The question was at which biaxial strain in the (100) plane the minimum direct gap of Ga2O3 (C2/m) comes to 3.848 eV, within 0.020 eV. We answered it with GLLB-SC calculations in GPAW. Structural relaxation was carried out earlier with a separate method, PBE. Runs can be performed at 0, +1.5, +3 and +4.5 %, and at no other setting.

We started at +1.5 % and obtained 4.053 eV. Since one run alone gives no direction and the value was too high, a second run followed at +3 %. It yielded 3.945 eV. A straight line through the last two runs reaches the target at about +4.3 %. The nearest available setting is +4.5 %, which gave 3.838 eV. This lies within the tolerance of the target value. No further runs are needed.